Searching among crystals that contain magnesium for a target bulk modulus

I searched 14 crystals that contain magnesium for one with a bulk modulus of 178.3 GPa, allowing 4.0 GPa either way. The bulk modulus of each candidate came from a separate PBEsol calculation in VASP 6.6.1. Here is the formation energy of each candidate, taken from earlier calculations:

```json
[
  {"candidate": "Mg2AuAs (Heusler)", "formation energy (eV/atom)": -0.443},
  {"candidate": "Mg6SeS5 (P-62m)", "formation energy (eV/atom)": -1.422},
  {"candidate": "MgZnO2 (P-4m2)", "formation energy (eV/atom)": -2.091},
  {"candidate": "Mg3Se2S (Imm2)", "formation energy (eV/atom)": -1.277},
  {"candidate": "Mg6SiGe2 (Immm)", "formation energy (eV/atom)": -0.244},
  {"candidate": "Mg4TeS3 (Cm)", "formation energy (eV/atom)": -1.228},
  {"candidate": "MgInBi (P4/nmm)", "formation energy (eV/atom)": -0.119},
  {"candidate": "MgCdS2 (R3m)", "formation energy (eV/atom)": -1.014},
  {"candidate": "Mg3Zn2CdTe6 (P3m1)", "formation energy (eV/atom)": -0.585},
  {"candidate": "MgGeO3 (R-3)", "formation energy (eV/atom)": -2.269},
  {"candidate": "Ca2Mg3CdSb4 (Cm)", "formation energy (eV/atom)": -0.656},
  {"candidate": "Mg2Sn (P6_3/mmc)", "formation energy (eV/atom)": -0.158},
  {"candidate": "Mg6Sb3As (R-3m)", "formation energy (eV/atom)": -0.287},
  {"candidate": "MgSO4 (Cmcm)", "formation energy (eV/atom)": -2.080}
]
```

Among crystals that contain magnesium, a higher formation energy has mostly gone with a lower bulk modulus in earlier results. I used that to guide the choice. The search begins with Mg3Zn2CdTe6. Its bulk modulus is 40.8 GPa. The value is too low. Going to a lower formation energy leads to MgGeO3 at −2.269 eV/atom, which gives 177.8 GPa. This is close enough to the target of 178.3 GPa, so the search ends here, after two runs.